For Ba2YCu3O8 (P4/mmm), the aim is a mean nearest-neighbour distance of 2.097 Å, within 0.003 Å, by adjusting the biaxial strain in the (001) plane. Each run is calculated with r2SCAN in the unnamed code. Runs could be performed at -3, -2, -1 and 0 % and at no other settings.

The initial run at 0 % yields 2.103 Å.

The result is too high, and because stretching a crystal usually moves its atoms apart, the search moves to −1 %, where the value is 2.088 Å. Between the neighbouring settings −1 % and 0 % the value passes through the target of 2.097 Å, but neither result is within the tolerance. Of the two, 0 % comes closest, with 2.103 Å. Interpolating linearly, the target would be reached near −0.4 %.